## Finding the biaxial strain in the (001) plane at which Y3BePS4 (P-43m) reaches a target volume per atom

The question for Y3BePS4 (P-43m) is this: at which biaxial strain in the (001) plane does its volume per atom come to 21.917 Å³, within 0.040 Å³? Calculations with PBE in VASP 6.6.1 will tell us. The calculations, however, can be carried out only at -4.5, -3, -1.5 and 0 %, so any answer has to come from among these settings.

Starting at 0 %, we obtain 22.518 Å³.

To correct a value that is too high, we use the fact that stretching a crystal usually gives it more volume. It points to -3 % as the next setting, for which we find 21.943 Å³. The result therefore lies close enough to the target of 21.917 Å³, and we stop after two runs.